## The biaxial strain in the (001) plane at which RbAu (CsCl type) reaches a target volume per atom

The question here is which biaxial strain in the (001) plane gives RbAu (CsCl type) a volume per atom of 31.3 Å³, to within 0.1 Å³. Calculations with PBEsol, run in GPAW 26.7.0, are used to answer it. Within this protocol, a run can be made at each of -4.5, -3, -1.5 and 0 %, and at no setting outside this list.

Run 1 is made at 0 %. It gives 32.7 Å³. The value so far is too high. Since stretching a crystal usually gives it more volume, the next run moves to −3 %, which gives 31.8 Å³. From the last two results a linear estimate of −4.7 % follows. The nearest available setting to this is −4.5 %, which gives 31.3 Å³. The result lies close enough to the target of 31.3 Å³, and the search stops after three runs.